# Finding the biaxial strain in the (001) plane that gives TaC (rock salt) a chosen Drude plasma energy

For TaC (rock salt), we search for the biaxial strain in the (001) plane that brings the Drude plasma energy to 8.48 eV, allowing a deviation of 0.01 eV. All runs use r2SCAN in the unnamed code. Only the following settings are available for runs: -0.5, 0, +0.5 and +1 %.

The first run, at +0.5 %, gives 8.39 eV. The first value lies below the target. To learn which way to move, we add a run at 0 %, giving 8.45 eV. Still short of the target, we go on in the same direction to −0.5 %, which yields 8.50 eV. The available settings −0.5 % and 0 % are neighbours, and the target of 8.48 eV lies between their results, yet neither result is within the tolerance. The closest of the two is −0.5 %, with 8.50 eV. A straight line between the two results reaches the target at about −0.30 %.